**Search over biaxial strain in the (0001) plane for a wanted volume per atom of WMoSe2S2 (P3m1)**

Sought: the biaxial strain in the (0001) plane at which WMoSe2S2 (P3m1) has a volume per atom of 17.781 Å³, within 0.070 Å³. Calculations with r2SCAN+D3(BJ) in the unnamed code. Only the settings -4.5, -3, -1.5 and 0 % are available for runs.

Run 1 at 0 %: 19.125 Å³.

As stretching a crystal usually gives it more volume, a value that is too high points to -1.5 %. That run gives 18.668 Å³.

The last two runs, joined by a straight line, put the target near -4.4 %. At -4.5 %, the closest setting available: 17.774 Å³.

The search is complete after three runs, as this result lies within tolerance.